**Search over share of Ti replaced by Hf for a given mean nearest-neighbour distance of TiS (WC type)**

The question is at which share of Ti replaced by Hf the mean nearest-neighbour distance of TiS (WC type) comes to 2.4774 Å, within 0.0020 Å. The runs use r2SCAN in VASP 6.6.1. The available settings are 0, 12.5, 50, 75 and 100 %. No other setting can be run.

The first run, at 12.5 %, gives 2.4847 Å. Above the target. One point gives no direction. Second run at 0 %: 2.4785 Å. The setting 0 % gives 2.4785 Å, which meets the target. The search used two runs.